The question here is simple: which share of Ga replaced by Al gives Ga2In2Se3S (P3m1) a band gap of 0.779 eV, to within 0.030 eV? We answer it step by step with PBE+D3(BJ) calculations in CP2K 2026.2. Only the following settings are available for the runs: 0, 25, 50, 75 and 100 %.

The first run, at 100 %, gives 0.992 eV. Our first run sat at one end of the range of settings, and the value it gave was too high. The only way forward is towards the other end, so we try 75 % next and obtain 0.916 eV.

Fitting a straight line to the last two runs puts the target at about 30 %. Running at the nearest available setting, 25 %, we obtain 0.519 eV. Using a linear estimate based on the last two runs, the target should lie at about 58 %. We try 50 %, the nearest available setting, which gives 0.799 eV. That is close enough to the target of 0.779 eV, and we can stop.